## Finding the biaxial strain in its plane that sets the band gap of PbO (single layer)

For PbO (single layer) we seek the biaxial strain in its plane that brings its band gap to 3.625 eV, allowing a tolerance of 0.007 eV. The calculations are run with HSE06@PBE in GPAW 26.7.0. The crystal structures had been relaxed beforehand with PBEsol. Only the settings 0, +0.5, +1 and +1.5 % can be computed. Intermediate values are not available.

We begin at 0 % and obtain 3.672 eV. The opening run, at an extreme setting, gave too high a value. That leaves settings on a single side. Next is +1 %, with a result of 3.586 eV.

The straight line through the last pair of points crosses the target at about +0.55 %, so the next run is at +0.5 %, the nearest setting. It yields 3.627 eV. The run at +0.5 %, giving 3.627 eV, satisfies the condition, and the search ends after three runs.